Which of 10 crystals of space group P-3m1 has a volume per atom of 20.55 Å³, to within 0.70 Å³? To answer this, candidates are calculated one after another with PBE+D3(BJ) in VASP. The candidates are listed below together with their mean atomic mass, which is known beforehand.

| candidate | mean atomic mass (u) |
|---|---|
| NbSnSe4 | 88 |
| SnPb3I8 | 146 |
| VPtSe2S2 | 78 |
| PbBi4Te7 | 161 |
| TaSnS4 | 71 |
| TaWS4 | 82 |
| Li2VF6 | 20 |
| Al2B4AsN5 | 20 |
| W2Se3S | 106 |
| Ga2Se3 | 75 |

Among crystals of space group P-3m1, a higher mean atomic mass has in earlier results mostly gone with a larger volume per atom, and the selection is guided accordingly.

Al2B4AsN5 is calculated first. Its volume per atom is 11.52 Å³.

As the result falls short of the target, the next candidate should have a higher mean atomic mass. Ga2Se3, at 75 u, is chosen and yields 21.72 Å³.

A linear estimate from the last two results places the target near a mean atomic mass of 69 u. The nearest remaining candidate is TaSnS4, with 71 u, which yields 20.46 Å³.

Accordingly, this is the crystal sought, and the search is concluded.